For SiGe (wurtzite), we want to find the thickness of a hydrogen-capped film with (11-20) faces at which the electron affinity comes to 3.07 eV, within 0.02 eV. We answer this with calculations using PBE in Quantum ESPRESSO 7.5. It helps to know from the start that runs are possible only at 5.9, 7.9, 9.9 and 11.9 Å and at no setting in between.

Our first calculation is at 9.9 Å, and the result is 3.26 eV. So far the value is too high. To learn which way to move, we need a second point, and we take it at 5.9 Å. The result is 2.91 eV.

The target lies between the results at 5.9 Å and 9.9 Å, so the next run is at 7.9 Å, which lies between them. It gives 3.08 eV. That result lies within the tolerance, and we can stop here. The search took three runs.